For Li2TaNbO6 (R-3), the goal is a volume per atom of 11.160 Å³, with a tolerance of 0.030 Å³. The setting to vary is the biaxial strain in the (10-10) plane, and each run is a MACE-MPA-0 calculation in MACE 0.3.16. The available runs cover -2, -1, 0, +1 and +2 % and nothing in between.

We start at +2 % and obtain 11.340 Å³. It is known that stretching a crystal usually gives it more volume. With the current value too high, the search moves to 0 % and obtains 11.025 Å³. A linear estimate from the last two results points to about +0.9 %. We run the nearest available setting, +1 %, and get 11.180 Å³. This lies close enough to the target to end the search.

All of the runs discussed above are gathered here in the order they were performed.

| strain (%) | volume per atom (Å³) |
|---|---|
| 2 | 11.340 |
| 0 | 11.025 |
| 1 | 11.180 |